Finding a crystal with a given elastic constant C12 among crystals that contain hafnium

Goal: an elastic constant C12 of 100.0 GPa, within 7.0 GPa. Candidates: 13 crystals that contain hafnium. Method: rev-vdW-DF2 in CP2K, one candidate per run. Each candidate has a known mean nearest-neighbour distance from earlier calculations. See the table.

```
candidate  structure  mean nearest-neighbour distance (Å)
HfTiN2        P4/mmm                                2.193
HfOs       CsCl type                                2.800
HfNbCN        P4/mmm                                2.239
HfSeS          P-3m1                                2.612
HfTaSe4        P-6m2                                2.651
Hf3TiTe8        R-3m                                2.854
HfSnS4          P3m1                                2.578
SrHfN2          R-3m                                2.348
HfSnSe4        P-3m1                                2.725
HfTaC2        P4/mmm                                2.258
HfMoS4         P-6m2                                2.482
HfTeSe          P3m1                                2.756
HfSeS            R3m                                2.583
```

Earlier results for crystals that contain hafnium show that a larger mean nearest-neighbour distance mostly goes with a lower elastic constant C12. We use this to choose. First candidate: HfSnS4. Result: 29.8 GPa. The result is below the target. We pick a crystal with a smaller mean nearest-neighbour distance. This is HfTaC2, at 2.258 Å. It gives 189.0 GPa. The last two results give a straight line. The target lies at a mean nearest-neighbour distance of about 2.437 Å. Of the candidates left, HfMoS4 is closest (2.482 Å). It gives 70.8 GPa. From the last two results, a straight line points to a mean nearest-neighbour distance near 2.427 Å. SrHfN2 is nearest among the rest, at 2.348 Å. It gives 78.1 GPa. Result: no crystal found. The runs so far and the search rule place the mean nearest-neighbour distance between 2.258 Å and 2.348 Å. No untried candidate lies in that range. The closest value came from SrHfN2, with 78.1 GPa.